## Searching phosphorus-doped crystals for a given substitution energy

This search goes through 16 phosphorus-doped crystals for a substitution energy of 2.44 eV, within 0.20 eV. r2SCAN calculations in VASP treat one candidate at a time.

Known values of the change in volume per atom, from earlier calculations:

```
candidate	crystal structure	defect	change in volume (%)
Al2SiO5	Pnma	P-doped, cell of 32 atoms	5.1
TiSi4C5	R3m	P-doped, cell of 40 atoms	-0.4
CaN2	I4/mmm	P-doped, cell of 24 atoms	4.7
CaC2	C2/c	P-doped, cell of 24 atoms	1.6
PdPtTe2Se2	Pm	P-doped, cell of 24 atoms	-1.6
Zr6CN5	P2/m	P-doped, cell of 24 atoms	4.3
Ti3Sb	Pm-3n	P-doped, cell of 32 atoms	-1.9
TaNb2CN2	I4mm	P-doped, cell of 30 atoms	3.6
TaWN2	P-6m2	P-doped, cell of 36 atoms	2.8
Cu2ZnSnSe4	I-4	P-doped, cell of 32 atoms	-1.5
MgSiAs2	I-42d	P-doped, cell of 32 atoms	-0.8
Zr3CN	R3c	P-doped, cell of 30 atoms	3.1
HfTiC2	R-3m	P-doped, cell of 28 atoms	3.3
Zr3TiN4	P4/mmm	P-doped, cell of 32 atoms	3.5
CoSbS	P2_13	P-doped, cell of 24 atoms	-0.2
Al6C3N2	R-3m	P-doped, cell of 44 atoms	2.7
```

Among phosphorus-doped crystals, a larger change in volume per atom has mostly gone with a higher substitution energy in earlier results. The choice follows this trend.

1. First: P-doped HfTiC2. Result: 0.57 eV.
2. The result falls short of the target, so a crystal with a larger change in volume per atom follows. P-doped Al2SiO5, with 5.1 %, gives 8.82 eV.
3. A linear estimate from the last two results gives a change in volume per atom of about 3.7 %. The closest remaining candidate is P-doped TaNb2CN2, with 3.6 %. It gives 2.55 eV.

This crystal meets the target of 2.44 eV, and the search ends after three runs.